Target: a volume per atom of 16.147 Å³ for AlPO4 (I-4), within 0.050 Å³. Setting varied: biaxial strain in the (001) plane. Each run is calculated with PBEsol in the unnamed code. The workflow accepts -2, -1, 0, +1 and +2 % as settings and no others.

The initial run is made at +1 % and gives 15.905 Å³.

+2 % is chosen next because the value is too low and stretching a crystal usually gives it more volume. The calculation returns 16.154 Å³.

This is within the tolerance of the target, and the search ends after two runs.